The aim is to find, among 11 crystals that contain tantalum, one with a maximum zone-centre phonon frequency without LO shift of 237 cm⁻¹, within 5 cm⁻¹. Candidates are calculated one by one with EAM in LAMMPS.

The mean atomic mass of each candidate is already known:

```
candidate          mean atomic mass (u)
Ta3Ni4 (R-3)                      111.1
Ti3Ta2 (P3m1)                     101.1
Ta7Cu6 (R-3m)                     126.8
TiTa7 (P2/m)                      164.3
Ta2Mo5 (I4/mmm)                   120.2
TaMo3 (Pm-3n)                     117.2
TaNi3 (Fm-3m)                      89.3
Ta5CoMo4 (P4/mmm)                 134.7
ZrTa2 (I4/mmm)                    151.0
Ta3Mo (P4/mmm)                    159.7
Zr2Ta (P3m1)                      121.1
```

Earlier results for crystals that contain tantalum suggest that a higher mean atomic mass usually comes with a lower maximum zone-centre phonon frequency without LO shift. The search uses this.

Starting with Ta7Cu6 gives 318 cm⁻¹. The last result is too high. A higher mean atomic mass points to TiTa7 (164.3 u), which gives 235 cm⁻¹. This crystal meets the target of 237 cm⁻¹, and the search ends after two runs.